# Finding the biaxial strain in the (001) plane that gives Sc5InN6 (P2/m) the wanted minimum direct gap

The target is a minimum direct gap of 0.451 eV for Sc5InN6 (P2/m), within 0.004 eV, and the setting to be found is the biaxial strain in the (001) plane. All runs use PBEsol in Quantum ESPRESSO. The available settings are limited to 0, +0.8, +1.6 and +2.4 %, and no runs are possible between or beyond them.

At +2.4 %, the first calculation gives 0.364 eV. The starting setting sat at the edge of what is available, and the value it produced is too low. That leaves only settings on one side. Running +0.8 % next gives 0.432 eV. The straight line through the last two points crosses the target at about +0.35 %. Running at 0 %, the closest available setting, gives 0.453 eV. With this result inside the tolerance, the search for 0.451 eV is complete after three runs.

The table below lists every run described above, in the order in which they were carried out.

| strain (%) | minimum direct gap (eV) |
|---|---|
| 2.4 | 0.364 |
| 0.8 | 0.432 |
| 0 | 0.453 |